Which of 10 crystals of space group I-4m2 has a minimum direct gap of 5.7 eV, within 0.2 eV? We calculate the minimum direct gap for one candidate at a time with PBE0 in VASP. A relaxation with PBE precedes these calculations and supplies the crystal structures. The mean atomic mass of each candidate is already known and appears in the table below.

| candidate | mean atomic mass (u) |
|---|---|
| In3As2P | 88 |
| Zn5Te3Se2 | 87 |
| ZnCd2Se2S | 80 |
| Si2Ge3Sn | 65 |
| HgPb4S5 | 119 |
| ZrTiO4 | 34 |
| Cd4HgS5 | 81 |
| Cd5Te3Se2 | 110 |
| ZrSiO4 | 31 |
| Hg5Te3Se2 | 154 |

The search draws on earlier results for crystals of space group I-4m2, which show that a higher mean atomic mass mostly comes with a smaller minimum direct gap.

1. A calculation on Hg5Te3Se2 opens the search and returns 0.4 eV.
2. The result lies below the target. We move to a lower mean atomic mass and take ZrTiO4 (34 u), which yields 4.7 eV.
3. Since the value is too low, the next choice is ZrSiO4, with a lower mean atomic mass of 31 u. The calculation returns 5.7 eV.

This meets the target of 5.7 eV, and the search stops after three runs.